We searched for the pressure that gave SrLi2SnS4 (I-42m) a volume per atom of 21.7 Å³, within 0.1 Å³. The calculations used r2SCAN in the unnamed plane-wave code. The available settings were 0, 1, 2 and 3 GPa. No others could be used.

The first run was at 3 GPa. It gave 21.0 Å³. We had a value that was too low. The physics was clear: pressure lowers the volume per atom. So 1 GPa came next. Its result was 21.9 Å³.

The runs at 1 GPa and 3 GPa bracketed the target. The next run was at 2 GPa, in between. It gave 21.4 Å³. We stopped here. The neighbours 1 GPa and 2 GPa gave results on either side of the target of 21.7 Å³, but both fell outside the tolerance. The closer was 1 GPa, at 21.9 Å³. Interpolating linearly between them gave roughly 1.4 GPa.